The aim is to identify, among 11 films that contain oxygen, a crystal whose electron affinity is 1.985 eV within 0.100 eV. Calculations with LDA in CP2K 2026.2 are performed on one candidate at a time. The calculations rest on crystal structures obtained beforehand by relaxation with PBE.

Previous calculations have established the band gap of each candidate, and these values are summarized in the table.

\begin{tabular}{lrrr}
\hline
candidate & crystal structure & film & band gap (eV) \\
\hline
In2O3(0001) & R-3c & 9.8 Å & 1.223 \\
CaMnO3(100) & Pnma & 10.7 Å & 0.240 \\
MgCd3O4(010) & Cm & 5.3 Å & 1.078 \\
La2O3(0001) & P-3m1 & 12.4 Å & 3.939 \\
GeSnO4(100) & P-42\_1m & 4.7 Å & 2.011 \\
KLaTi2O6(100) & I-42m & 5.5 Å & 2.925 \\
La2MgTiO6(010) & P2\_1/c & 8.5 Å & 2.952 \\
Mg5ZnO6(100) & C2/m & 12.8 Å & 2.982 \\
ScAlO3(11-20) & R3c & 5.1 Å & 3.731 \\
PbSeO3(001) & P2\_1/m & 12.8 Å & 3.107 \\
ZrO2(001) & I4\_1/amd & 8.1 Å & 3.068 \\
\hline
\end{tabular}

In films that contain oxygen, a larger band gap has usually been associated with a smaller electron affinity. This observation, limited to films that contain oxygen, guides the order in which candidates are examined.

The initial candidate, ZrO2(001), gives a value of 3.223 eV.

As the result is too high, ScAlO3(11-20) is chosen next, its band gap of 3.731 eV being larger. It produces 3.055 eV.

Since the value exceeds the target, the search turns to a crystal with a larger band gap, namely La2O3(0001) (3.939 eV). The result is 2.007 eV.

At 2.007 eV, the value obtained for La2O3(0001) meets the target, and the search concludes after three runs.